## Search among crystals of space group P4/nmm for a given mean nearest-neighbour distance

The question is which of 11 crystals of space group P4/nmm has a mean nearest-neighbour distance of 3.1354 Å, within 0.0400 Å. I calculate the mean nearest-neighbour distance with SevenNet-l3i5 in SevenNet, one candidate at a time. The table below gives the known mean atomic mass of each candidate.

| candidate | mean atomic mass (u) |
|---|---|
| LuO2 | 68.99 |
| MgGaN | 36.01 |
| SrPt2As2 | 125.52 |
| WO3 | 57.96 |
| SnBrCl | 78.02 |
| CaZn2Ga2 | 62.06 |
| NaFeAs | 51.25 |
| SrPd2As2 | 90.06 |
| SrNi2As2 | 70.97 |
| InBi | 161.90 |
| ZrHfN2 | 74.43 |

Earlier results for crystals of space group P4/nmm show that those with a higher mean atomic mass mostly have a larger mean nearest-neighbour distance. I used this to guide the choice.

For SrPd2As2, the first candidate, I get 2.7308 Å.

The value lies below the target, which points to a higher mean atomic mass. The next candidate is SrPt2As2, with 125.52 u, and it yields 2.7212 Å.

This is against the rule of thumb: SrPt2As2 lies further from the target than before. Other factors besides mean atomic mass play a part, so I keep searching. Since the result is below the target, I picked a crystal with a higher mean atomic mass: InBi, at 161.90 u. It gives 3.1437 Å.

This is the crystal I was looking for, so the search ends here.